## Identifying which of the crystals of space group R-3 meets a set minimum direct gap

This search looked for a crystal among 13 crystals of space group R-3 whose minimum direct gap was 0.5 eV to within 0.1 eV. Each candidate was calculated separately with HSE06 in VASP. All structures used here had been relaxed beforehand with PBEsol.

Each candidate is listed below with its mean atomic mass, which was known before the search.

| candidate | mean atomic mass (u) |
|---|---|
| Na2MgC2O6 | 17.3 |
| MgCdC2O6 | 25.7 |
| ScInBi2O6 | 67.4 |
| InAgGe2O6 | 46.4 |
| KTaO3 | 53.6 |
| TiZnO3 | 32.2 |
| Li8HfO6 | 22.0 |
| Li8PbO6 | 23.9 |
| MnGeO3 | 35.1 |
| ZnGeO3 | 37.2 |
| SnPb6S7 | 113.3 |
| Li2SbPO6 | 26.3 |
| Sr2TaBiO6 | 66.1 |

Candidates were picked using a trend seen in earlier results for crystals of space group R-3, where those with a higher mean atomic mass mostly showed a smaller minimum direct gap. Starting with MgCdC2O6, the result was 6.6 eV. To bring the value down toward the target, SnPb6S7 was taken next for its higher mean atomic mass of 113.3 u. The result was 0.6 eV. Its result lay close enough to the target of 0.5 eV, so this was the crystal that was looked for.